The target is a mean nearest-neighbour distance of 2.576 Å ± 0.001 Å for In5As3P2 (Imm2). The required biaxial strain in the (010) plane is found from LDA runs in CP2K. The accessible settings are restricted to -0.75, 0, +0.75 and +1.5 %.

The run at +0.75 % returns 2.570 Å.

The current value is too low, and stretching a crystal usually moves its atoms apart. The search therefore moves to +1.5 %, with 2.576 Å. This is within tolerance of the target, and no further runs are needed.